# Locating the strain along [100] under uniaxial stress at which Hf2VPtSi4 (Pm) attains a given density of states near the Fermi level

The aim here is to find the strain along [100] under uniaxial stress for which Hf2VPtSi4 (Pm) has a density of states near the Fermi level of 0.486 states/eV per atom, within 0.005 states/eV per atom, using r2SCAN calculations in VASP 6.6.1. Runs are limited to -1, 0, +1 and +2 %, and no intermediate settings are available.

We begin at +2 %, which gives 0.463 states/eV per atom. At the extreme setting used first, the value was too low. Settings on one side are therefore the only ones left, and +1 % was tried next. It gave 0.486 states/eV per atom. The target value is thus reached within the tolerance, and the search ends at this point.